## Which strain along [010] under uniaxial stress gives BaTiO3 (Amm2) the required volume per atom

We search for the strain along [010] under uniaxial stress that brings the volume per atom of BaTiO3 (Amm2) to 12.66 Å³ within 0.02 Å³, using PBEsol in Quantum ESPRESSO. We can run calculations only at -1.5, 0, +1.5 and +3 %.

A first calculation at 0 % returns 12.79 Å³.
The current result is too high, and stretching a crystal usually gives it more volume. The search therefore tries -1.5 % next and obtains 12.65 Å³.
That result meets the tolerance, and the search ends after two runs.